Calculations with PET-OMAD-S+D3(BJ) in UPET are used to find a biaxial strain in the (001) plane for BaTiO3 (C222_1). At that setting, the mean nearest-neighbour distance should equal 2.081 Å within 0.001 Å. Only the settings 0, +0.8, +1.6 and +2.4 % can be computed. Values between them are not available.

The search starts at +0.8 %, which gives 2.088 Å.

This is too high. One run does not show which way to go. A second run is therefore made at +2.4 %. It gives 2.074 Å.

A linear estimate from the last two results points to about +1.60 %. We take the closest setting, +1.6 %, and obtain 2.081 Å.

That value falls within the tolerance, and the search stops here.